### Which of the crystals of two elements has the wanted band gap

One candidate at a time, LDA calculations in SIESTA give the band gap of 9 crystals of two elements, until one reaches 0.367 eV within 0.020 eV. The candidates and their mean nearest-neighbour distances, as found in earlier calculations, are these:

| candidate | structure | mean nearest-neighbour distance (Å) |
|---|---|---|
| AlAu | R-3m | 2.68 |
| ZrS2 | P4_2/nmc | 2.52 |
| Bi3Sb5 | R3m | 2.96 |
| NaAs3 | R-3m | 2.45 |
| SiGe | wurtzite | 2.39 |
| ZrS2 | P6_3/mmc | 2.56 |
| Si3Ge5 | R3m | 2.40 |
| CrSi2 | P6_422 | 2.44 |
| Si7Ge | I-42m | 2.35 |

Earlier results for crystals of two elements show that those with a larger mean nearest-neighbour distance mostly have a smaller band gap. This guides the choice among the candidates.

The first candidate is ZrS2 (P6_3/mmc), with a band gap of 0.000 eV.

To raise the result, we choose Si7Ge, whose mean nearest-neighbour distance of 2.35 Å is smaller. The calculation gives 0.381 eV.

This result lies within the tolerance, which identifies the crystal being searched for.